**On the ionisation energy of films that contain tin and the search for a target value**

The aim is to find, among 12 films that contain tin, a crystal whose ionisation energy equals 6.439 eV to within 0.100 eV. Candidates are evaluated successively by PBEsol calculations with VASP 6.6.1. Previously calculated values of the mean nearest-neighbour distance are available for all candidates and are reported in the table that follows.

```
candidate,crystal structure,film,mean nearest-neighbour distance (Å)
SnPb4Te5(11-20),R-3m,9.1 Å,3.0230
SnPbTe2(110),–,"10 Å, Sn at the surface",3.0878
TiSnS4(110),Imma,5.0 Å,2.3426
Sn2Pb3Se4S(11-20),R3m,4.2 Å,2.7319
Na2CdSnSe4(010),C2/m,9.9 Å,2.6800
CdSnO3(0001),R-3,20.0 Å,2.0913
SnPbSeS(11-20),R3m,6.3 Å,2.6414
GeSnO4(010),Cmmm,13.1 Å,1.9330
Sn2Sb2Te4Se(010),Cm,6.1 Å,2.7972
HfSnO4(010),P2_1/m,3.4 Å,1.9801
MgSnO3(001),C2/m,12.0 Å,1.9654
Al2CdSnSb4(010),Cm,4.5 Å,2.6683
```

The choice of the next candidate is informed by earlier results for films that contain tin, in which the ionisation energy tends to be lower where the mean nearest-neighbour distance is larger. For the first candidate, GeSnO4(010), the calculation yields 7.471 eV. The value lies above the target. The next candidate, TiSnS4(110), has a larger mean nearest-neighbour distance of 2.3426 Å and gives 6.014 eV. A straight line through the last two results places the target at a mean nearest-neighbour distance of about 2.2231 Å. Among the remaining candidates, CdSnO3(0001) (2.0913 Å) comes closest and gives 6.418 eV. This crystal is therefore the one sought, and the search ends after three runs.